### Screening crystals of space group P3m1 by density

We calculate the density of 12 crystals of space group P3m1 one after another, with PBEsol in VASP, until one lands within 0.30 g/cm³ of 3.31 g/cm³.

The table gives the known mean atomic mass of each candidate.

| candidate | mean atomic mass (u) |
|---|---|
| YGa2InN4 | 49.90 |
| CoPd2W2Si4 | 83.53 |
| Ta2WMoP4 | 95.70 |
| Al4Ga2As3N3 | 42.85 |
| Sn5PbC6 | 72.73 |
| Ga3AsP2 | 57.67 |
| CoNiPtSi6 | 53.47 |
| Al5InP3N3 | 32.06 |
| Li2ICl | 44.06 |
| TaVWC3 | 75.29 |
| Li2CuHgSb2 | 86.92 |
| NiAuSnBi | 145.84 |

In crystals of space group P3m1, a higher mean atomic mass usually comes with a higher density, according to earlier results. The search relies on this. The first calculation treats TaVWC3 and yields 12.47 g/cm³. Since the value is too high, we choose Al5InP3N3, whose mean atomic mass is lower at 32.06 u. Its result is 3.40 g/cm³. The result matches the target of 3.31 g/cm³ within the tolerance. This is the crystal the search looks for.